We want the share of O replaced by N at which Ti2O (CdI2 type) has a lattice parameter c of 4.7802 Å. A tolerance of 0.0020 Å is allowed. The runs use HISS in the unnamed code. The available settings are 0, 5.56, 11.11 and 25 %. No other values can be run.

At 25 %, the first run gives 4.7624 Å.

As the first run was made at an end of the range and fell short, there is just one direction left to explore. Trying 11.11 % gives 4.7812 Å.

This meets the target of 4.7802 Å. The search took two runs.